For MgGeN2 (R3m), we need the biaxial strain in the (0001) plane at which its density comes to 4.27 g/cm³ within 0.01 g/cm³. We find it with PBE runs in VASP 6.6.1. The available settings are -1.5, -0.75, 0, +0.75 and +1.5 %, and runs are limited to these.

A first run at 0 % returns 4.17 g/cm³.

So far the result is too low. Given that stretching a crystal usually lowers its density, -1.5 % is the natural next step, and it gives 4.28 g/cm³.

That is close enough to the target of 4.27 g/cm³, and the search stops here.

For exactly 4.27 g/cm³, interpolation between runs suggests about -1.364 %.